Which of 12 crystals of the WC type has a maximum zone-centre phonon frequency without LO shift of 312.8 cm⁻¹, to within 10.0 cm⁻¹? The maximum zone-centre phonon frequency without LO shift is calculated with optB88-vdW in CP2K, one candidate at a time.

The table lists the volume per atom for each candidate, taken from earlier calculations.

| candidate | volume per atom (Å³) |
|---|---|
| TaN | 10.852 |
| VN | 8.664 |
| NbC | 11.801 |
| NbN | 11.091 |
| NbP | 16.310 |
| AlCu | 13.977 |
| TiS | 15.054 |
| ZrS | 18.130 |
| TaAs | 17.797 |
| NbAs | 18.077 |
| MoN | 10.323 |
| HfS | 17.275 |

Earlier results suggest a rule for crystals of the WC type. Those with a larger volume per atom mostly show a lower maximum zone-centre phonon frequency without LO shift, and the next candidate is picked accordingly. The first candidate is TaAs, with a maximum zone-centre phonon frequency without LO shift of 240.5 cm⁻¹. Below the target, so the search moves to a smaller volume per atom. TiS, with 15.054 Å³, gives 366.6 cm⁻¹. On a linear estimate the target needs a volume per atom of about 16.224 Å³. Among the remaining candidates, NbP is closest at 16.310 Å³. Its result is 351.8 cm⁻¹. Since the value is too high, HfS is chosen for its larger volume per atom of 17.275 Å³. Its result is 306.2 cm⁻¹. Having found the crystal that meets the target, the search stops after four runs.